The longitudinal speed of sound of crystals that contain silver and the search for a target value

This search looked for a crystal among 11 crystals that contain silver with a longitudinal speed of sound of 3.05 km/s, within 0.03 km/s. The longitudinal speed of sound was computed one candidate at a time, with GFN1-xTB in tblite. Earlier calculations had given the volume per atom for each candidate, as shown in the following table.

\begin{tabular}{lrr}
\hline
candidate & structure & volume per atom (Å³) \\
\hline
CuAgHgI4 & P222 & 36.300 \\
Ag4Br3Cl & P-43m & 30.644 \\
Ag2BrCl & P4/mmm & 23.519 \\
Ag4Br3Cl & Pm-3m & 24.371 \\
Ag3BrCl2 & Immm & 22.852 \\
Ag3AuCl4 & P-43m & 27.742 \\
AgW3S3 & P6\_3/m & 16.946 \\
AgCl & rock salt & 21.717 \\
Ag4BrCl3 & Pm-3m & 22.623 \\
Cu3AgCl4 & P-43m & 22.262 \\
Cu3AgBr4 & P-43m & 26.087 \\
\hline
\end{tabular}

Among crystals that contain silver, a larger volume per atom had mostly come with a lower longitudinal speed of sound in earlier results, so this trend was followed when picking candidates. The first candidate was Ag4Br3Cl (Pm-3m), with a calculated longitudinal speed of sound of 3.35 km/s. Because the result was too high, the search turned to a larger volume per atom. Ag3AuCl4, with a volume per atom of 27.742 Å³, gave 3.19 km/s. A linear estimate from the last two results placed the target at a volume per atom of about 30.692 Å³. The nearest candidate left was Ag4Br3Cl (P-43m) (30.644 Å³), which gave 3.06 km/s. The result was within the tolerance, so this crystal was the one looked for.